The study seeks the pressure at which ScSn2BiO6 (Imm2) has a minimum direct gap of 1.04 eV, within 0.01 eV. We run PBE in VASP 6.6.1 to find it. Runs are available at 0, 2, 4 and 6 GPa and at no other setting.

At 4 GPa, the first calculation yields 0.97 eV. Too low so far. Lacking a direction from a single run, we calculate at 2 GPa and obtain 0.90 eV. A straight line through the last two runs reaches the target at about 6.0 GPa. The nearest available setting, 6 GPa, gives 1.04 eV. The result lies within the tolerance, which ends the search after three runs.